## TiAu2 (I4/mmm): finding the right biaxial strain in the (001) plane for a target density

We want the density of TiAu2 (I4/mmm) at 14.756 g/cm³, within 0.020 g/cm³, and need the biaxial strain in the (001) plane that gets us there. Method: PBEsol, program: VASP 6.6.1. The available settings are limited to -0.8, 0, +0.8 and +1.6 %, and the answer must be sought among these.

Run 1 at 0 % gives 14.891 g/cm³. With the value too high and knowing that stretching a crystal usually lowers its density, we step over to +1.6 %. That run gives 14.600 g/cm³.

From a straight line through the two latest results, the target should be near +0.74 %. At +0.8 %, the closest option, the result is 14.748 g/cm³. That matches 14.756 g/cm³ within the tolerance. Search finished.